We seek the strain along [0001] under uniaxial stress at which KAgMo2C2 (P-6m2) attains a volume per atom of 16.11 Å³ to within 0.02 Å³, determining it through RPBE calculations in SIESTA. It should be kept in mind that the available settings are limited to -1.5, -0.75, 0, +0.75 and +1.5 %.

The first run, at 0 %, gives 16.27 Å³. The result so far was too high, and since stretching a crystal usually gives it more volume, the next run used -0.75 %, which gave 16.19 Å³.

A straight line through the last two runs reaches the target at about -1.50 %, and the nearest available setting, -1.5 %, gives 16.12 Å³. This meets the target: at -1.5 % the result is 16.12 Å³, reached after three runs.